### Search among films that contain indium for a given surface energy

Candidates are drawn from 15 films that contain indium, and for each in turn the surface energy is calculated with CHGNet 0.3.0 in the chgnet package. The aim is a value of 0.12 J/m², within 0.03 J/m².

The mean nearest-neighbour distance of each candidate is known from earlier calculations and is listed below.

```
candidate         crystal structure    film  mean nearest-neighbour distance (Å)
GaIn2Sb2N(100)                I-4m2   8.2 Å                                2.411
InCuO2(11-20)                  R-3m   5.0 Å                                1.895
NaInO2(10-10)                  R-3m   5.7 Å                                2.153
AlIn3N4(11-20)                 P3m1   5.1 Å                                2.026
GaInSbAs(11-20)                P3m1   6.6 Å                                2.547
InAlN2(010)                  Pmc2_1  11.6 Å                                1.958
CuInS2(110)                   I-42d   7.9 Å                                2.310
LuInAu2(110)                Heusler   4.9 Å                                2.918
AlIn2P3(10-10)                P-3m1  13.0 Å                                2.473
AlInSbN(11-20)                 P3m1   5.8 Å                                2.119
In3SbP2(010)                   Imm2  12.9 Å                                2.590
AlGaIn2N4(11-20)               P3m1   5.1 Å                                1.936
In2SbAs(11-20)                  R3m   8.9 Å                                2.677
InN(10-10)                 wurtzite  12.2 Å                                2.148
In2O3(0001)                    R-3c   9.8 Å                                2.100
```

For films that contain indium, earlier calculations indicate that the surface energy is mostly lower where the mean nearest-neighbour distance is larger. The selection of candidates follows this trend. The first candidate is InN(10-10), with a surface energy of 0.65 J/m². The value lies above the target, so GaInSbAs(11-20), whose mean nearest-neighbour distance of 2.547 Å is larger, is calculated next, giving 0.18 J/m². Linear estimation from the last two results points to a mean nearest-neighbour distance near 2.598 Å. In3SbP2(010), whose mean nearest-neighbour distance is 2.590 Å, is the closest left, and it gives 0.21 J/m². Contrary to the rule of thumb, In3SbP2(010) lies further from the target, which shows that the mean nearest-neighbour distance is not all that counts. With the result above the target, In2SbAs(11-20) follows, having a mean nearest-neighbour distance of 2.677 Å, which is larger. Its result is 0.13 J/m². With the target of 0.12 J/m² met within the tolerance, the search ends here, after four runs, with this crystal.